### Which of the crystals of space group Fd-3m that contain arsenic has the formation energy I want?

Using PBE in VASP 6.6.1, I searched 9 crystals of space group Fd-3m that contain arsenic for a formation energy of -0.382 eV/atom, within 0.020 eV/atom, one calculation at a time. The mean atomic mass is already known for all candidates, as listed here:

<table>
<tr><th>candidate</th><th>mean atomic mass (u)</th></tr>
<tr><td>Pb2As2O7</td><td>61.48</td></tr>
<tr><td>Sn3As4</td><td>93.69</td></tr>
<tr><td>Ge3As4</td><td>73.94</td></tr>
<tr><td>Na8CrAs4</td><td>41.20</td></tr>
<tr><td>Fe3Pd2BiAs</td><td>94.90</td></tr>
<tr><td>Co3Pd2BiAs</td><td>96.22</td></tr>
<tr><td>Ni5BiAs</td><td>82.48</td></tr>
<tr><td>Na8MnAs4</td><td>41.43</td></tr>
<tr><td>Co5SbAs</td><td>70.19</td></tr>
</table>

In earlier results for crystals of space group Fd-3m that contain arsenic, a higher mean atomic mass is mostly paired with a higher formation energy. I used that pattern to decide which candidate to try.

First up is Sn3As4, with a formation energy of 0.128 eV/atom. Since the value is too high, I chose Co5SbAs, with a mean atomic mass of 70.19 u, which is lower. The result is 0.111 eV/atom. The value is too high, so the next candidate has a lower mean atomic mass: Na8MnAs4, at 41.43 u, giving -0.394 eV/atom. This is the crystal I was looking for, and the search ends after three runs.